Mean nearest-neighbour distance of TiO2 (rutile) as a function of thickness of a film with (100) faces

Using Buckingham in LAMMPS 22 Jul 2025, runs at several settings of the thickness of a film with (100) faces are made until the mean nearest-neighbour distance of TiO2 (rutile) lies within 0.0008 Å of 1.9103 Å. The available settings are limited to 7, 9.3, 11.6 and 13.9 Å.

We start at 11.6 Å, which gives 1.9068 Å.

This falls short of the target. A second run at 13.9 Å is needed to find the direction, and it gives 1.9102 Å. With this result inside the tolerance, the search is complete after two runs.